## Search for the share of As replaced by N that gives Ga3In2As5 (C2) the wanted mean nearest-neighbour distance

Using the unnamed code with r2SCAN, a series of runs for Ga3In2As5 (C2) was made to locate the share of As replaced by N that gives a mean nearest-neighbour distance of 2.0620 Å to within 0.0200 Å. Only the settings 0, 40, 60, 80 and 100 % were accessible in the calculations.

The first run, at 0 %, gives 2.4934 Å.

The first run was made at one end of the available range, and its result was too high. Only settings on one side of it therefore remain, and the next run uses 60 %, which gives 2.1050 Å.

Still short of the target, the search continues further on at 80 %, where the result is 2.0505 Å.

That is close enough to 2.0620 Å, and the search concludes after three runs.